For Lu3InC (Pm-3m), the aim was to find the biaxial strain in the (110) plane at which the volume per atom reaches 21.13 Å³, to within 0.05 Å³. The calculations were made with PBEsol in VASP. Runs are possible only at the following settings: -0.8, 0, +0.8 and +1.6 %.

I began at 0 %, which gave 21.03 Å³. It is known that stretching a crystal usually gives it more volume. As the value was too low, the next run used +1.6 %, and the result was 21.56 Å³. With the target between the values at 0 % and +1.6 %, I chose +0.8 % in between. It gave 21.29 Å³. The target of 21.13 Å³ falls between the results for the neighbouring settings 0 % and +0.8 %. Since neither result is within the tolerance, no setting qualifies. The best available is 0 %, with 21.03 Å³, and a linear estimate between the two results gives about +0.31 %.